Using pressure to adjust the lattice parameter a of Cu3Au (Cu3Au type)

For Cu3Au (Cu3Au type), the lattice parameter a depends on the pressure. We look for the setting that gives 3.6620 Å, within 0.0050 Å, using r2SCAN in VASP. Runs can only be made at 0, 4, 8, 12 and 16 GPa.

At 0 GPa, the starting point, the value comes out as 3.7381 Å. Here the result is too high. Since pressure usually shortens the lattice parameters, we can tell where to look rather than guess. The next run uses 8 GPa, and it yields 3.6840 Å.

The last two runs define a straight line. It meets the target at about 11.3 GPa, so we take the nearest setting, 12 GPa. The result is 3.6609 Å. The result lies within the tolerance, so no further runs are needed.

For reference, all of these runs are collected in the table that follows. They appear in the order in which they were carried out.

```
pressure (GPa)	a (Å)
0	3.7381
8	3.6840
12	3.6609
```